## Search for the biaxial strain in the (001) plane at which Mn2CoIr (C2/m) reaches a given maximum atomic spin moment

For Mn2CoIr (C2/m), the biaxial strain in the (001) plane is varied until the maximum atomic spin moment comes to 0.94 μB within 0.02 μB. Runs use VASP with PBEsol. Only the settings 0, +1, +2 and +3 % are available for runs.

The search starts at 0 % with a result of 0.45 μB. The value from the first run, made at an end of the range, is too low. The settings left all lie on one side. The next run uses +1 % and yields 0.48 μB. Since the last step fell short, the next run goes on to +3 % and gives 0.95 μB. The run at +3 % gives 0.95 μB, which meets the target of 0.94 μB. The search took three runs.